## Transverse speed of sound across crystals that contain yttrium: a search for a target value

Among 10 crystals that contain yttrium, we look for a transverse speed of sound of 1.9 km/s within 0.1 km/s, computing each candidate with PBE in GPAW 26.7.0.

For each candidate, the volume per atom is known from earlier calculations. The table lists these values.

```
candidate    structure  volume per atom (Å³)
Y2AsPO8          I-4m2                  12.9
YIn3        Cu3Au type                  24.9
YGa2            P6/mmm                  21.3
NaYS2             R-3m                  22.9
YAs          rock salt                  24.7
YGaN2            P-4m2                  15.1
YN         zinc blende                  18.3
YScP2O8          I-4m2                  11.6
YCu          CsCl type                  21.1
Y2MgB6            R-3m                  11.4
```

Among crystals that contain yttrium, a larger volume per atom has mostly gone together with a lower transverse speed of sound in earlier results, and the search makes use of this.

We start with YGa2. The calculation gives 2.9 km/s. To lower the result, we pick YIn3, whose volume per atom is larger at 24.9 Å³. The calculation gives 1.9 km/s. That is within the tolerance, so the search has found its crystal.